The question is at which strain along [0001] under uniaxial stress the minimum direct gap of Mg3Zn2O5 (R-3m) reaches 2.313 eV, within 0.010 eV, and PBE calculations in VASP are used to find it. Runs are only possible at -1.5, 0, +1.5 and +3 %, so the answer has to come from one of those settings.

At 0 %, the first result is 2.228 eV.

The result lies below the target, and a second run at +1.5 % is needed to see which way the value moves. It comes out at 2.137 eV.

From a straight line through the last two runs, the target should be met at around −1.4 %. The closest setting is −1.5 %, and it gives 2.310 eV.

That is within the tolerance of the target, so the search stops here.